For Sc2SeC (R3m), the thickness of a film with (11-20) faces giving a surface energy of 0.760 J/m², within 0.030 J/m², is located through PBE calculations in CP2K 2026.2. Runs are possible only at 5.7, 7.6, 9.5 and 11.4 Å.

Run 1 is at 9.5 Å: 0.622 J/m². The result falls short of the target. A second run at 5.7 Å, to find the direction, gives 0.759 J/m². That meets the target within the tolerance. The search stops here after two runs.